For RuSbAs (Pmn2_1), the biaxial strain in the (010) plane is sought at which the mean nearest-neighbour distance comes to 2.529 Å, with a tolerance of 0.001 Å. Each run is a PET-OMat-S calculation in UPET. Calculations are available only at -2, -1, 0, +1 and +2 %.

The search starts at +2 %, where the result is 2.544 Å.

It is known that stretching a crystal usually moves its atoms apart. Given a result that is too high, the search continued with 0 %, which gave 2.540 Å.

The last step went in the right direction but not far enough, so the next run is made further on, at -1 %. It gives 2.536 Å.

A straight line through the previous two results crosses the target at about -2.8 %. Taking the nearest available setting, -2 %, yields 2.529 Å.

This meets the target 2.529 Å within the tolerance, and no further run is needed.